Selection by transverse speed of sound among crystals that contain hafnium

The transverse speed of sound of 11 crystals that contain hafnium is calculated one candidate at a time, with PET-OMat-S in UPET, until one comes within 0.100 km/s of 2.242 km/s. The mean atomic mass of each candidate is already known and is listed below.

```
candidate	mean atomic mass (u)
HfTiCN (P4/mmm)	63.09
YHfNbAl (Pmm2)	96.82
Zr2HfWSi4 (Pm)	82.14
ScZrHf2N (Cmcm)	101.43
ZrHf2WN4 (P2/m)	86.01
ZrHfCN (P3m1)	73.93
ZrHf2CN2 (Pm)	81.37
ZrHfCrN3 (I4mm)	60.62
HfVSi (half-Heusler)	85.84
HfTiTa2Si8 (P2)	67.74
HfTiTe2 (P-62m)	120.39
```

For crystals that contain hafnium, a higher mean atomic mass has in earlier results usually been accompanied by a lower transverse speed of sound. The next candidate was selected accordingly.

The search begins with HfVSi, which gives 1.369 km/s. Since the result is too low, HfTiTa2Si8 is chosen next for its lower mean atomic mass of 67.74 u. Its calculated value is 3.812 km/s. A straight line through the last two results puts the target at a mean atomic mass of about 79.37 u. Of the remaining candidates, ZrHf2CN2 comes nearest, with 81.37 u, and gives 3.689 km/s. The value exceeds the target. The next candidate therefore has a higher mean atomic mass: Zr2HfWSi4, at 82.14 u, which gives 3.446 km/s. The search ended without a result. On the evidence of the computed values and the rule that guided the selection, the sought crystal would have a mean atomic mass between 82.14 u and 85.84 u, but none of the remaining untried candidates falls within that range. The closest value obtained was that of HfVSi, at 1.369 km/s.